In this protocol the pressure is varied until the lattice thermal conductivity at 300 K of LiO (P6_3/mmc), calculated with PBEsol in Quantum ESPRESSO, matches 6.73 W/(m K) within 0.20 W/(m K). Within the present set of calculations, the setting can take only the values 0, 1.5, 3, 4.5 and 6 GPa, and values in between are not accessible.

The search opens with a run at 0 GPa, which gives 5.80 W/(m K). With the first run placed at the outermost setting and its result below the target, every remaining candidate lies on one side. The next step is 1.5 GPa, and it gives 6.83 W/(m K). This lies within the tolerance around the target of 6.73 W/(m K), so the search ends here after two runs.